Search for a target electron affinity among single layers

To find which of 8 single layers had an electron affinity of 5.2 eV (tolerance 0.1 eV), I calculated the electron affinity candidate by candidate using the unnamed plane-wave code with PBEsol.

The table below lists the band gap of each candidate, taken from earlier calculations.

\begin{tabular}{lr}
\hline
candidate & band gap (eV) \\
\hline
HfTiS4 & 0.305 \\
Zr3SeS5 & 0.798 \\
ThTe2I2 & 1.404 \\
SiGeP2 & 1.634 \\
BaIF & 4.204 \\
AlClO & 5.891 \\
MgNiCl4 & 1.168 \\
PbBr2 & 2.662 \\
\hline
\end{tabular}

Among single layers, earlier results showed band gap and electron affinity mostly moving in opposite directions: a larger band gap usually meant a smaller electron affinity. This guided the choice. My first pick was SiGeP2, with a result of 4.1 eV. The result was below the target, so the next candidate needed a smaller band gap. I chose HfTiS4 (0.305 eV), which gave 5.7 eV. Joining the last two results with a straight line gave about 0.720 eV for the band gap needed. I picked Zr3SeS5 (0.798 eV), the nearest one left, and got 5.3 eV. Since that was close enough to 5.2 eV, this crystal was the one sought.